Locating the shear strain between [110] and [001] at which Ni3Si (Cu3Au type) reaches a target mean nearest-neighbour distance

Calculations with PET-OMAD-S in UPET 0.3.1 determine at which shear strain between [110] and [001] the mean nearest-neighbour distance of Ni3Si (Cu3Au type) comes to 2.4258 Å within 0.0020 Å. The available settings are limited to 0, +1.2, +2.4 and +3.6 %.

The first run, at 0 %, gives 2.4479 Å. Because the first run already sits at the end of the available range and its result is too high, the search continues on the one remaining side with +1.2 %, which yields 2.4375 Å. A linear estimate from the last two runs places the target near +2.5 %. We run the closest available setting, +2.4 %, and obtain 2.4271 Å. The search therefore ends after three runs, since the result falls within the tolerance.